I want the pressure at which HfWO5 (I4mm) has a volume per atom of 19.170 Å³, to within 0.070 Å³. To find it, I run PBE calculations in VASP. Only the following settings can be computed: 0, 3, 6 and 9 GPa.

Starting at 6 GPa, I get 18.690 Å³. The result is too low. I know that pressure lowers the volume per atom, so the next setting is 0 GPa. It gives 19.579 Å³. A linear estimate from the last two runs puts the target at about 2.8 GPa. I use the nearest setting, 3 GPa, and obtain 19.128 Å³. I am now within the tolerance of the target and stop after three runs.